## The thickness of a film with (101) faces at which Al2Cu (I4/mcm) reaches a target mean nearest-neighbour distance

We searched for the thickness of a film with (101) faces at which the mean nearest-neighbour distance of Al2Cu (I4/mcm) equals 2.4604 Å to within 0.0010 Å. All runs used PET-MAD-S 1.6 as implemented in UPET. Calculations are available only at 3.8, 5.6, 7.5 and 9.4 Å.

We started at 7.5 Å and obtained 2.4789 Å. The result exceeded the target. A second run at 3.8 Å was needed to see which way to move, and it gave 2.4581 Å. The target lies between the results at 3.8 Å and 7.5 Å, so the next run was at 5.6 Å, between them. It gave 2.4606 Å. The target of 2.4604 Å was met at 5.6 Å, with 2.4606 Å, after three runs.